Crystals of space group P3m1 selected by density

Among 8 crystals of space group P3m1, one with a density of 7.1 g/cm³ within 0.1 g/cm³ is sought. Candidates are calculated one after another using PBEsol in VASP. The mean atomic mass of each candidate is already known and is listed below.

\begin{tabular}{lr}
\hline
candidate & mean atomic mass (u) \\
\hline
Co9Cu5 & 61 \\
ScAlGaN3 & 31 \\
La5AlO9 & 58 \\
CdHg4S5 & 108 \\
Mg4ZnHgAs4 & 66 \\
In3SbPN & 85 \\
IrPbAsP & 126 \\
TaSi4C5 & 35 \\
\hline
\end{tabular}

In earlier work on crystals of space group P3m1, crystals with a higher mean atomic mass were mostly found to have a higher density. The search uses this tendency to select candidates.

The first candidate is La5AlO9, with a density of 6.4 g/cm³. As the result falls short of the target, the next candidate has a higher mean atomic mass. This is Mg4ZnHgAs4, at 66 u, which gives 5.3 g/cm³. Contrary to the guide, the result for Mg4ZnHgAs4 lies further from the target. The mean atomic mass alone does not decide the outcome, so the search proceeds. Since the result is too low, CdHg4S5 is chosen next for its higher mean atomic mass (108 u). Its calculation yields 7.0 g/cm³. The result matches the target of 7.1 g/cm³ within the tolerance, so this is the crystal that was looked for.